The band gap of crystals of space group P3m1 that contain sulfur: locating a target value

The question to be answered is which of 10 crystals of space group P3m1 that contain sulfur has a band gap of 1.42 eV, within 0.10 eV. The band gap is calculated for one candidate at a time with LAK in VASP 6.6.1. All structures used here had been relaxed beforehand, with r2SCAN.

The mean atomic mass of each candidate is already known and is listed below.

| candidate | mean atomic mass (u) |
|---|---|
| Mg3Zn3SeS5 | 42.4 |
| Zn2BeS3 | 39.3 |
| Cd6SeS5 | 76.1 |
| CuInS2 | 60.6 |
| Cd4SeS3 | 78.1 |
| ZnHgSeS | 94.3 |
| Zn6SeS5 | 52.6 |
| ZnCd5Se3S3 | 80.0 |
| Cd3Se2S | 87.9 |
| Hg6SeS5 | 120.2 |

Earlier results for crystals of space group P3m1 that contain sulfur show a tendency for a higher mean atomic mass to go with a smaller band gap, and this tendency guides the search.

The first candidate chosen is Cd4SeS3. Its band gap is calculated as 1.53 eV. This is too high, so a crystal with a higher mean atomic mass is taken next: ZnCd5Se3S3, whose mean atomic mass is 80.0 u. It gives 1.47 eV. The target of 1.42 eV is met by ZnCd5Se3S3, for which 1.47 eV is obtained. In all, two runs were needed.